This report follows a search among 11 crystals of three elements. The target is an elastic constant C44 of 85 GPa within 4 GPa, and we calculate each candidate with PBE in VASP 6.6.1. The following table collects the volume per atom of the candidates from earlier calculations.

| candidate | structure | volume per atom (Å³) |
|---|---|---|
| HfTiN2 | P4/nmm | 10.78 |
| YInN2 | I4_1/amd | 13.98 |
| AlInPd | half-Heusler | 20.09 |
| Sc3AlN | Pm-3m | 17.27 |
| GaInS3 | R32 | 20.78 |
| Ni2RuSi6 | I4/mmm | 13.97 |
| CsRbCl2 | R-3m | 40.86 |
| CaSnO3 | cubic perovskite | 13.45 |
| AlGa4P5 | I-4m2 | 20.87 |
| NaMgSb | P4/nmm | 27.84 |
| Pb2SeS | R-3m | 28.54 |

Earlier results for crystals of three elements show that those with a larger volume per atom mostly have a lower elastic constant C44, and this guides the choice.

First we calculate NaMgSb and obtain 13 GPa. Too low. We therefore turn to HfTiN2, whose volume per atom is smaller at 10.78 Å³, and obtain 132 GPa. By linear estimate from the last two results, the target lies near a volume per atom of 17.52 Å³. The closest remaining candidate, Sc3AlN at 17.27 Å³, gives 85 GPa. The result identifies this crystal as the one sought, which completes the search.